Adjusting strain along [010] under uniaxial stress to reach a target mean nearest-neighbour distance for Ni2SiGe (Pmn2_1)

Calculations with PBEsol in VASP are used to find the strain along [010] under uniaxial stress that gives Ni2SiGe (Pmn2_1) a mean nearest-neighbour distance of 2.3024 Å, with a tolerance of 0.0006 Å. Runs are available at -1, 0, +1 and +2 % and at no intermediate or further settings.

A first run at −1 % results in 2.2909 Å. It is known that stretching a crystal usually moves its atoms apart. With the current value too low, this points to 0 % as the next setting. The run gave 2.2950 Å.

From the last two runs, a linear estimate gives roughly +1.8 %. The next run is therefore at +2 %, the nearest possible setting, and gives 2.3025 Å. This is sufficiently close to the target of 2.3024 Å, so the search ends after three runs.